Calculations with r2SCAN in the unnamed plane-wave code were run one candidate at a time to find which of 9 crystals of space group P3m1 had an elastic constant C44 of 12.9 GPa, within 2.0 GPa. The table below gives the volume per atom for each candidate, taken from calculations made earlier.

| candidate | volume per atom (Å³) |
|---|---|
| HfNbSi | 19.1 |
| ZrNbSi | 19.5 |
| TiNbSi | 17.4 |
| Cd2HgSe2S | 27.9 |
| Al3CoRh | 14.3 |
| InAuPdSn | 21.2 |
| GaAlAs2 | 22.8 |
| Be2CdHgS4 | 19.7 |
| TiAl2Pt | 15.7 |

For crystals of space group P3m1, earlier results had shown that the volume per atom and the elastic constant C44 mostly moved in opposite directions, with a larger volume per atom giving a lower elastic constant C44. We relied on this when choosing.

We started with TiNbSi, which gave 51.8 GPa. Since the value was too high, the next candidate had a larger volume per atom. This was Cd2HgSe2S, with a volume per atom of 27.9 Å³, and it gave 13.1 GPa. This was the crystal in question, found after two runs.